A screen of crystals of three elements by minimum direct gap

The aim is to find, among 15 crystals of three elements, a crystal with a minimum direct gap of 1.8 eV within 0.2 eV. Candidates are calculated one after another with HSE06+D3(BJ) in the unnamed code. All geometries had been relaxed with PBEsol prior to the calculations reported here.

Each candidate is listed here with its mean atomic mass, which needs no new calculation.

```
candidate,structure,mean atomic mass (u)
Hg6SeS5,P-4m2,120.23
CuAgBr2,R-3m,82.81
GeSn2N4,Pm,52.30
Rb2PdI6,Fm-3m,115.42
ZnSiO3,Cm,28.29
HfSnO4,P-4m2,60.20
HfTiO4,P-4m2,48.39
ScAlO3,R-3c,23.99
YScO3,R-3c,36.37
ZrTiO4,Pmn2_1,33.85
TaSbO5,Pm,54.67
ZrHfO4,P-4m2,55.62
LaNbO4,P-4m2,49.30
HfGeO4,P-42_1m,52.52
Zn6SeS5,P-4m2,52.63
```

The choice here is guided by earlier results for crystals of three elements: a higher mean atomic mass mostly comes with a smaller minimum direct gap.

The search begins with HfSnO4. Its minimum direct gap is 3.6 eV. To bring the value down, the search moves to a higher mean atomic mass. With 115.42 u, Rb2PdI6 is chosen, and it gives 0.4 eV. A linear estimate based on the last two results points to a mean atomic mass of about 91.26 u, and CuAgBr2, the nearest remaining candidate at 82.81 u, yields 1.8 eV. This crystal is the one that was looked for, and the search ends here.